This search addresses the share of Al replaced by Sc at which MgZnAl4O8 (F-43m) attains a shear modulus of 73.1 GPa (tolerance 0.5 GPa), using LAMMPS 22 Jul 2025 at the rigid-ion Morse level. No settings other than 25, 50, 75 and 100 % were available for the calculations.

The first run, at 75 %, gives 75.5 GPa. This exceeds the target, and with only one run available the direction of change is unknown. A run at 50 % gives 79.3 GPa. A linear estimate from the last two runs places the target near 91 %, so the closest available setting, 100 %, is used next and yields 72.8 GPa. The target of 73.1 GPa is thus met within the tolerance, and no further runs were required.